# Si3Ge7 (R3m): pressure required for a target lattice parameter a

For Si3Ge7 (R3m), the pressure giving a lattice parameter a of 4.025 Å within 0.002 Å is sought by calculation (GFN1-xTB, tblite). Settings that can be run are limited to 0, 0.5, 1 and 2 GPa.

Run 1, at 0 GPa, gives 4.060 Å. Current value: too high. Since pressure usually shortens the lattice parameters, the next setting is 0.5 GPa. Result: 4.051 Å. From a linear estimate through the last two points, the target lies at about 1.94 GPa. The nearest setting available is 2 GPa, which gives 4.026 Å. That meets the target 4.025 Å within tolerance. Search stopped after three runs.